## Matching a wanted density across crystals that contain palladium

Among 8 crystals that contain palladium, the aim is to find a crystal with a density of 6.28 g/cm³, within 0.20 g/cm³. Each candidate is calculated in turn, using PBE in VASP 6.6.1.

The following table lists the known mean atomic mass of each candidate.

| candidate | mean atomic mass (u) |
|---|---|
| ZrPdSe4 (P6/mmm) | 85.6 |
| Pd2Te (R-3m) | 113.5 |
| PdIrSi4 (Cmmm) | 68.5 |
| Ga2PdTe2 (P4mm) | 100.2 |
| PdGe (Pm-3m) | 89.5 |
| InPd (Pmma) | 110.6 |
| PdGe (I4/mmm) | 89.5 |
| TiPd3 (Cu3Au type) | 91.8 |

Earlier results for crystals that contain palladium indicate that a higher mean atomic mass mostly goes with a higher density, and the workflow uses this to choose among the candidates.

Starting the search, InPd is calculated first and gives 10.18 g/cm³.

With the last result too high, ZrPdSe4 is chosen next for its lower mean atomic mass of 85.6 u. Its calculation gives 7.05 g/cm³.

Since the result lies above the target, a crystal with a lower mean atomic mass is taken next: PdIrSi4, at 68.5 u, which gives 6.07 g/cm³.

With the results in hand, the search comes to an end without a crystal that fits. Both the guiding rule and the values so far indicate a mean atomic mass between 68.5 u and 85.6 u for the wanted crystal, but the untried candidates all fall outside that range. The best approach to 6.28 g/cm³ was PdIrSi4's, at 6.07 g/cm³.